The task was to determine at which biaxial strain in the (001) plane TiCo3Rh3Mo (P4mm) has a density of states near the Fermi level of 0.783 states/eV per atom to within 0.005 states/eV per atom. I answered it with PBE runs in SIESTA 5.4.2. Before these calculations, I relaxed all structures with PBEsol. Calculations can be carried out at -0.8, 0, +0.8 and +1.6 % and at no other setting.

I started at 0 % and obtained 0.804 states/eV per atom.

The value is above the target. To find the direction, I tried -0.8 %, which gave 0.781 states/eV per atom.

The result lies within the tolerance of the target, so no further runs are needed.

I estimate by interpolation that exactly 0.783 states/eV per atom is reached at about -0.730 %.